The target is a mean nearest-neighbour distance of 5.21 Å for Ba (bcc), within 0.05 Å. We calculate with PBEsol in VASP to locate the share of Ba replaced by Cs that gives it. Runs are available at 0, 25, 50, 75 and 100 % and at no other setting.

The first run, at 25 %, gives 4.38 Å. Since the value falls short of the target and one run gives no direction, we add a run at 0 %. It returns 4.23 Å. This step goes in the wrong direction. We switch to 50 %, on the opposite side, and obtain 4.62 Å.

The step helps but not enough. A run further on, at 75 %, returns 4.90 Å. Still short of the target, we push on in the same direction to 100 %, which gives 5.20 Å. The run at 100 % gives 5.20 Å, which meets the target of 5.21 Å. The search takes five runs.